Using HSE06@PBE in GPAW, we searched among 12 crystals of space group I-4 for one whose band gap is 1.74 eV, allowing a deviation of 0.10 eV, and calculated the candidates one by one. The structures used here were relaxed beforehand with PBEsol. Below, each candidate appears with its mean atomic mass, which was available from the outset.

| candidate | mean atomic mass (u) |
|---|---|
| MgAg2SiTe4 | 97.32 |
| Li3AgH8N4 | 12.05 |
| LiGePO4 | 24.93 |
| CdAg2SiSe4 | 84.01 |
| ZnGa2Te4 | 102.18 |
| YTaGe2O8 | 45.26 |
| Ga2HgS4 | 66.90 |
| Ga2CdSe4 | 81.11 |
| MgAg2SiO4 | 41.52 |
| CsLaAu4O8 | 84.84 |
| MgAg2SiS4 | 49.55 |
| MgAg2SiSe4 | 73.00 |

Within crystals of space group I-4, earlier results show the mean atomic mass and the band gap moving in opposite directions for the most part, with a higher mean atomic mass mostly meaning a smaller band gap, and this informed the order of the search.

1. For LiGePO4, the first candidate, the band gap turned out to be 4.15 eV.
2. That was higher than wanted, so the search continued with CdAg2SiSe4, which has a higher mean atomic mass at 84.01 u. Its result was 1.67 eV.

This is the crystal that was sought, so the search ended here after two runs.